Task: find which of 9 sheets that contain bismuth had an ionisation energy of 4.983 eV, within 0.040 eV. The ionisation energy was calculated with PBE+D3(BJ) in VASP 6.6.1, one candidate at a time. Known from previous calculations, the mean nearest-neighbour distance of the candidates was as follows.

```
candidate                        form  mean nearest-neighbour distance (Å)
MnBiSbTe4                    2 layers                                 2.95
InBiSe3                  single layer                                 2.77
BiSbTe2Se                    2 layers                                 2.99
Bi2Sb2Te3Se3                 2 layers                                 2.93
BiSbTeSe2     turned 180°, Se over Se                                 2.90
Bi2Te2Se                     2 layers                                 3.02
Bi2Sb4Te7Se2                 2 layers                                 3.00
ScBiS3                   single layer                                 2.55
LaBiS2O                  single layer                                 2.51
```

Among sheets that contain bismuth, a larger mean nearest-neighbour distance had mostly gone with a lower ionisation energy in earlier results. The search was steered by this.

Run 1 was on BiSbTe2Se. The ionisation energy came to 4.908 eV. Too low, so a crystal with a smaller mean nearest-neighbour distance was taken next: MnBiSbTe4 (mean nearest-neighbour distance 2.95 Å). It gave 4.383 eV. Contrary to the guide, MnBiSbTe4 gave a result further from the target, which showed that the mean nearest-neighbour distance was not all that counted. Search continued. Since the value was too low, the next candidate needed a smaller mean nearest-neighbour distance. BiSbTeSe2, at 2.90 Å, was run and gave 5.426 eV. A straight line through the last two results put the target at a mean nearest-neighbour distance of about 2.92 Å. Of those left, Bi2Sb2Te3Se3 came nearest (2.93 Å) and gave 5.006 eV. Its result lay within the tolerance, so this was the crystal looked for. The search ended after four runs.